# Screening crystals of space group Pmm2 for a target minimum direct gap

Among 8 crystals of space group Pmm2, a crystal with a minimum direct gap of 1.34 eV, within 0.03 eV, is sought. The candidates are calculated individually with PBEsol+D3(BJ) in GPAW. The crystal structures had been relaxed beforehand with PBEsol. The mean atomic mass of each candidate is already known and is listed below.

| candidate | mean atomic mass (u) |
|---|---|
| BaCaAsI | 94.81 |
| Zn3HgTe2Se2 | 101.23 |
| AlGaIn2As2P2 | 67.27 |
| BaCaPI | 83.82 |
| GaInAsP | 72.61 |
| Ga8SbAs6P | 72.50 |
| AlInAsP | 61.92 |
| AlGaAsP | 50.65 |

In earlier results for crystals of space group Pmm2, the mean atomic mass and the minimum direct gap mostly move in opposite directions, so that a higher mean atomic mass tends to accompany a smaller minimum direct gap. This informs the choice of candidate.

BaCaAsI is calculated first. Its minimum direct gap is 0.94 eV.

Being too low, the last result points to a lower mean atomic mass. GaInAsP, with 72.61 u, is calculated next and gives 0.29 eV.

GaInAsP does not follow the expected trend: its result lies further from the target. This shows that mean atomic mass is not all that counts. The search continues. Since the value falls short of the target, the next candidate has a lower mean atomic mass. This is AlGaAsP (50.65 u), which yields 1.34 eV.

This is the crystal that was sought, and the search ends here.